One candidate at a time, the minimum direct gap is calculated with rev-vdW-DF2 in VASP until one of 11 crystals that contain tungsten gives 1.14 eV within 0.06 eV.

Candidates with their known mean atomic mass:

```
candidate   structure  mean atomic mass (u)
WMo3Te6Se2         Pm                116.27
W3MoSe7S         P3m1                102.69
WMo3Te8         P-6m2                124.37
WMoTeS3            Pm                 83.93
W2SeS3          P-6m2                 90.47
WS3           P-42_1m                 70.00
WTeSe            Pnnm                130.14
WMoO6          Pmc2_1                 46.97
CrWO6          P2_1/m                 41.48
WO2F2            Cmcm                 50.77
WSeS               Cm                 98.29
```

For crystals that contain tungsten, mean atomic mass and minimum direct gap have mostly moved in opposite directions in earlier results: a higher mean atomic mass, a smaller minimum direct gap. Candidates are picked accordingly.

The first candidate, WMoTeS3, gives 1.46 eV. The result is too high. The next candidate is WSeS, with a higher mean atomic mass of 98.29 u. It gives 1.44 eV. Since the value is above the target, WMo3Te6Se2 follows, with its higher mean atomic mass of 116.27 u. It gives 0.84 eV. Linear estimate from the last two results: mean atomic mass about 107.28 u. Closest remaining candidate W3MoSe7S (102.69 u) gives 1.17 eV. This crystal meets the target within tolerance, found after four runs. End of search.